Solution: the biaxial strain in the (001) plane needed for a given volume per atom of Li2CN2 (I4/mmm)

The task is to find the biaxial strain in the (001) plane at which Li2CN2 (I4/mmm) has a volume per atom of 11.2 Å³, to within 0.1 Å³. The volume per atom is calculated with PET-MAD-S 1.6 in UPET. Runs are possible at -3, -1.5, 0, +1.5 and +3 % and at no other setting.

The first run, at 0 %, gives 11.7 Å³.

It is known that stretching a crystal usually gives it more volume. Since the value so far is too high, this points the search toward −3 %, and that setting gives 11.2 Å³. That result is close enough to 11.2 Å³, and the search stops after two runs.